# Finding the number of layers that gives AlHO2 (Cmc2_1) a wanted band gap

For AlHO2 (Cmc2_1), we look for the number of layers that brings the band gap to 5.106 eV, within 0.010 eV. Each setting is calculated with r2SCAN+rVV10, using VASP. All structures used here come from an earlier relaxation with r2SCAN+D3(BJ). Only the following settings can be run: 1, 2, 3 and 5 layers.

Starting at 1 layer, the value comes out as 4.945 eV. First run: extreme setting, value too low. Only the settings on one side remain, so 3 layers comes next. Result: 5.144 eV. With the target between the values at 1 layer and 3 layers, the next calculation is at 2 layers. It gives 5.113 eV. Since this lies within the tolerance, the setting is accepted and the search ends.